Goal: find the share of Se replaced by S at which GeSnSe4 (single layer) has a mean nearest-neighbour distance of 2.536 Å (±0.007 Å). All runs used PBEsol in GPAW. Runs are only available at 0, 25, 62.5, 87.5 and 100 %.

A first run at 62.5 % gives 2.483 Å.

That is too low, and one run doesn't tell which way to go, so I tried 100 %: 2.446 Å.

A straight line through the last two runs reaches the target at about 9 %. The nearest available setting is 0 %, which gives 2.590 Å.

Drawing a straight line through the last two results gives about 37 %. At 25 %, the closest setting, the result is 2.535 Å.

So the answer is 25 %, giving 2.535 Å for a target of 2.536 Å, found in four runs.